Biaxial strain in the (001) plane needed for a given mean nearest-neighbour distance in TiNiSiGe (Pm)

This entry records a search for the biaxial strain in the (001) plane at which TiNiSiGe (Pm) attains a mean nearest-neighbour distance of 2.4261 Å to within 0.0009 Å, using MACE-MPA-0 in MACE. Calculations for this entry are available only at -0.8, 0, +0.8 and +1.6 %.

A first calculation at 0 % returns 2.4195 Å. So far the result is too low. It is known that stretching a crystal usually moves its atoms apart, so +0.8 % is the natural next step, and it gives 2.4263 Å. This meets the target of 2.4261 Å within the tolerance, and the search is complete. Exactly 2.4261 Å would correspond, by interpolation between the runs, to about +0.776 %.